This entry determines the strain along [001] under uniaxial stress at which WO3 (ReO3 type) attains a transverse strain of -0.111 %, within a tolerance of 0.010 %. The calculations use PBEsol and were run in VASP. The available settings are restricted to -1.6, -0.8, +0.8 and +1.6 %, and no intermediate values can be computed.

A first calculation at -0.8 % yields 0.057 %. The value obtained so far is too high. Since a crystal that is stretched in one direction usually shrinks across it, the next run is made at +0.8 %, which gives -0.056 %. A straight line through the last two runs reaches the target at about +1.58 %. The nearest available setting is +1.6 %, which gives -0.110 %. This value lies within the tolerance, so no further runs are needed.